The question addressed here is which of 14 crystals of space group F-43m that contain oxygen has a band gap of 4.4 eV, within 0.2 eV. The band gap is calculated with LDA in SIESTA 5.4.2, one candidate at a time.

Earlier calculations provide the formation energy for each candidate, as given in the following table.

```
candidate,formation energy (eV/atom)
BeSO4,-2.02
Ag8S3O,0.10
SnSiO4,-2.03
BaSiSO6,-1.85
ZrSiO4,-3.22
SiSn6O8,-1.84
HgSO4,-1.04
CsRbW4O12,-2.65
BaTiSnPbO6,-2.76
Mg4HfSiO8,-3.35
Ag8SO3,-0.03
BaSrHfTiO6,-3.76
ZnGa4CdO8,-2.08
BaSnSO6,-1.70
```

In earlier results for crystals of space group F-43m that contain oxygen, the formation energy and the band gap mostly move in opposite directions: a higher formation energy goes with a smaller band gap. This is used to select candidates. The first candidate is Ag8SO3, whose band gap comes out as 0.4 eV. The result lies below the target. Moving to a lower formation energy, the next candidate is ZnGa4CdO8, at -2.08 eV/atom, and it gives 2.2 eV. This is too low, so a crystal with a lower formation energy is taken next: Mg4HfSiO8, whose formation energy is -3.35 eV/atom. It gives 4.4 eV. The result matches the target of 4.4 eV, so this is the crystal that was looked for.